At what number of layers does BN (Fmm2) get a band gap of 4.0 eV, within 0.1 eV? Calculations with LDA in FLEUR answer that. Structures came from an earlier relaxation with rev-vdW-DF2. Runs were only possible at 1, 2, 3 and 4 layers, so the answer is limited to those points.

A first run at 4 layers yields 3.5 eV.

With the first run at the end of the range already too low, the search could only move one way. Running 2 layers gave 4.0 eV. That is within tolerance of the target, so the search stops here.